The question is at which pressure the change in volume per atom of Ni2PtSi3Ge3 (Amm2) reaches −3.883 %, within 0.400 %. I answered it with calculations using r2SCAN in VASP 6.6.1. As for the grid, it covers 4, 8, 12 and 16 GPa and nothing in between, since no other settings could be run.

A first run at 12 GPa yields −9.146 %. Since the value is too low and a single point gives no direction, I tried 16 GPa next, which gives −11.282 %. From a linear estimate through the last two runs, the target should be near 2.1 GPa. The closest available setting, 4 GPa, gives −3.780 %. That is within tolerance of the target, so the search stops here.